Lattice parameter a of Ta2NbN3 (P-6) as a function of share of Ta replaced by Bi

For Ta2NbN3 (P-6), the lattice parameter a is to be brought to 5.3495 Å within 0.0100 Å by choosing the share of Ta replaced by Bi. Runs use MACE-MPA-0 in MACE 0.3.16. Runs are possible only at 0, 8.33, 16.67 and 25 %.

At 0 %, the first calculation gives 5.1351 Å.

16.67 % comes next and gives 5.2475 Å. The opening run, made at the end of the range, came out too low, which left only one direction to search.

On a linear estimate the target lies at about 31.8 %. The nearest setting that can be used is 25 %. It gives 5.3481 Å.

This is close enough, and the search ends.

The runs so far, listed in the order in which they were carried out.

| share replaced (%) | a (Å) |
|---|---|
| 0 | 5.1351 |
| 16.67 | 5.2475 |
| 25 | 5.3481 |